# Finding the biaxial strain in its plane that gives ZnO (single layer) the wanted band gap

At what biaxial strain in its plane does the band gap of ZnO (single layer) come to 1.33 eV, within 0.01 eV? This is settled by calculations with VASP 6.6.1 using PBE+D4+U. Because runs can be performed only at 0, +0.75, +1.5 and +3 %, the discussion that follows is confined to these settings.

The search begins at 0 %, where the result is 1.38 eV. A value that is too high at the very end of the range leaves only the settings on one side to be tried, and the search accordingly moved to +0.75 %, where the result was 1.36 eV. A straight line through the last two runs reaches the target at about +1.88 %, and the nearest available setting, +1.5 %, gives 1.33 eV. This value is within the tolerance of the target, so no further runs were needed, and the search was complete after three runs.